Hunting through crystals of space group Cm for a target volume per atom

Which of 10 crystals of space group Cm has a volume per atom of 14.0 Å³, within 0.6 Å³? I calculated the volume per atom with PBE+D3(BJ) in VASP 6.6.1, one candidate at a time.

Each candidate's mean atomic mass was available before the search:

| candidate | mean atomic mass (u) |
|---|---|
| C3O | 13.0 |
| Sn5Se8S2 | 86.0 |
| Hf5Se8S2 | 105.9 |
| WSe2 | 113.9 |
| BN | 12.4 |
| B | 10.8 |
| C3N | 12.5 |
| WC | 97.9 |
| B12N11 | 12.3 |
| MoS2 | 53.4 |

Earlier results for crystals of space group Cm show that those with a higher mean atomic mass mostly have a larger volume per atom, and I used this to guide my choice. The first candidate is BN, and its volume per atom comes out as 8.9 Å³. Since the value is too low, I chose MoS2, with a mean atomic mass of 53.4 u, which is higher. The result is 19.0 Å³. The value is too high, so the next candidate has a lower mean atomic mass: C3O, at 13.0 u, giving 10.9 Å³. After three runs, the search ends without a match. Going by the results so far and the rule I used to steer the search, the crystal I was after should have a mean atomic mass between 13.0 u and 53.4 u. Yet none of the candidates I had not tried falls in that range. The closest I came was C3O, at 10.9 Å³.